For Sc3Co2Si3 (Cmcm), the pressure giving a volume per atom of 14.666 Å³, within 0.050 Å³, was sought. The runs used PBEsol in GPAW 26.7.0. Runs were available for 0, 2.5, 5 and 10 GPa, and only for these.

Starting at 0 GPa, the calculation returned 15.197 Å³. The result up to this point was too high, and pressure lowers the volume per atom. The search accordingly moved to 5 GPa, where the value was 14.690 Å³. This lay close enough to 14.666 Å³, and the search was ended after two runs.